Calculations with PW91, run in Quantum ESPRESSO, were set up to find the strain along the line at right angles to a shortest lattice vector under uniaxial stress at which the band gap of AlCuTe2 (single layer) reached 0.80 eV, give or take 0.03 eV. Only a fixed set of settings was available for the simulations: 0, +1.5, +3 and +6 %.

The search began at +3 %, which gave 0.64 eV.

Too low, and with only one point the direction was unknown. A second run at +1.5 % gave 0.79 eV. With that, the target of 0.80 eV was met, and the search stopped.